Target density among crystals that contain oxygen

The search covers 14 crystals that contain oxygen, with a target density of 2.4 g/cm³ and a tolerance of 0.2 g/cm³. The density of one candidate at a time is calculated with r2SCAN+D4 in the unnamed plane-wave code.

The mean atomic mass of each candidate is already known and is listed below.

| candidate | structure | mean atomic mass (u) |
|---|---|---|
| CsTe2O6 | R-3m | 54 |
| Cu4SO | P-43m | 50 |
| Zn2GaIn3O8 | R-3m | 48 |
| Be4S3O | P-43m | 19 |
| GaIn3Cd2O8 | R-3m | 55 |
| Mg2GaIn3O8 | R-3m | 42 |
| Cu8SeSO2 | F-43m | 54 |
| SrSiO3 | cubic perovskite | 33 |
| LiBiO3 | R-3 | 53 |
| CdO2 | Pa-3 | 48 |
| La2AlInO6 | R-3 | 52 |
| KClO3 | P2_1/m | 25 |
| LaBiTeO2 | I4mm | 101 |
| MgO | rock salt | 20 |

Earlier results for crystals that contain oxygen show that a higher mean atomic mass mostly comes with a higher density. This trend guides the choice of candidates. Candidate 1 is Cu4SO, and the result is 5.3 g/cm³. This is above the target, so the next candidate has a lower mean atomic mass: Be4S3O, with a mean atomic mass of 19 u. It gives 2.5 g/cm³. Be4S3O meets the target with 2.5 g/cm³, after two runs.